For ZnSe (rock salt), we search for the biaxial strain in the (001) plane that gives a Fermi velocity of 3.73 ×10⁵ m/s, within 0.01 ×10⁵ m/s, using HSE06 as implemented in the unnamed code. We compute this quantity only at 0, +1, +2 and +3 %.

The first run, at 0 %, gives 3.96 ×10⁵ m/s. The search starts at one end of the range, where the value turns out too high. The remaining settings all lie on one side, and the run with +2 % returns 3.81 ×10⁵ m/s. Drawing a straight line through the two latest results places the target at about +3.1 %. At the nearest setting, +3 %, we find 3.73 ×10⁵ m/s. With this value inside the tolerance around the target of 3.73 ×10⁵ m/s, the search concludes.